The question was which biaxial strain in the (010) plane brings the band gap of W3MoSe8 (Pmm2) to 0.789 eV, give or take 0.010 eV. I answered it with PBE+D3(BJ) runs in VASP. Keep in mind that the settings are limited to 0, +1.5, +3 and +4.5 %.

The first run, at 0 %, gave 0.806 eV. The value from the first run was too high, and that run already used an extreme setting. So the search can only go one way. +3 % comes next and gives 0.700 eV. The target lies between the results at 0 % and +3 %. So I tried +1.5 %, which lies between them. It gave 0.782 eV. This lies within the tolerance of the target. The search took three runs. Between the runs, an interpolation puts exactly 0.789 eV near +1.06 %.